Question: at which biaxial strain in the (0001) plane does the strain normal to the plane of Zn8SeS7 (P3m1) reach -1.158 %, within 0.100 %? Answered by calculations with Stillinger-Weber in LAMMPS. Settings that can be run are limited to -1.5, -0.75, +0.75 and +1.5 %.

Initial setting -0.75 %. Result: 0.795 %. Value too high at this point. Because a crystal that is stretched in a plane usually gets thinner across it, the correction points toward +1.5 %. Run at +1.5 %: -1.500 %. Between -0.75 % and +1.5 %: next setting +0.75 %, result -0.761 %. Between +0.75 % and +1.5 % there is no further setting, and the target -1.158 % lies between their results without either being within tolerance. Nearest result: -1.500 %, from +1.5 %. Estimated crossing by straight line: about +1.15 %.